Finding the pressure that gives TlBr (CsCl type) a chosen density

For TlBr (CsCl type), we search for the pressure that brings the density to 9.55 g/cm³, allowing a deviation of 0.10 g/cm³. All runs use LDA in the unnamed plane-wave code. Only the following settings are available for runs: -2, -1, 0, 0.9, 2.1, 4.5, 9, 15, 22.5 and 30 GPa.

At 0 GPa, the starting point, the result is 8.34 g/cm³. Because pressure raises the density, a result that is too low points toward 0.9 GPa. Running at 0.9 GPa, we obtain 8.56 g/cm³. The linear estimate from the last two runs is about 4.95 GPa. The nearest setting we can use is 4.5 GPa, and it yields 9.25 g/cm³. Not far enough yet. The next setting along the same direction is 9 GPa, and it gives 9.91 g/cm³. No setting meets the target of 9.55 g/cm³. Its value lies between the results for the neighbouring settings 4.5 GPa and 9 GPa, but both miss the tolerance. The nearer one is 4.5 GPa, which gives 9.25 g/cm³. Interpolating linearly between them, the target would be reached at about 6.55 GPa.